## The Fermi velocity of crystals that contain oxygen: locating a target value

Calculations with optB86b-vdW in VASP 6.6.1 are used to search 8 crystals that contain oxygen for one with a Fermi velocity of 1.982 ×10⁵ m/s, within 0.100 ×10⁵ m/s. Only one candidate is calculated at a time. The search is guided by the mean atomic mass, which is known for each candidate and given in the table below.

```
candidate	structure	mean atomic mass (u)
TcO2	fluorite	43
ZnPtSeO	R3m	89
CoPtSeO	R3m	87
CdCuO2	R3m	52
CuPtSeO	R3m	88
CoO	rock salt	37
CoPtO2	R-3m	72
CdO	rock salt	64
```

The selection is guided by earlier results for crystals that contain oxygen, in which a higher mean atomic mass mostly accompanies a higher Fermi velocity.

A first calculation is made for ZnPtSeO, giving 5.348 ×10⁵ m/s.

A value above the target calls for a crystal with a lower mean atomic mass. The choice falls on TcO2 (43 u), which yields 1.723 ×10⁵ m/s.

If the last two results are joined by a straight line, the target corresponds to a mean atomic mass of roughly 46 u. Among those not yet calculated, CdCuO2 (52 u) is nearest, and the result is 1.932 ×10⁵ m/s.

This crystal meets the target within the tolerance, and no further candidates are examined after three runs.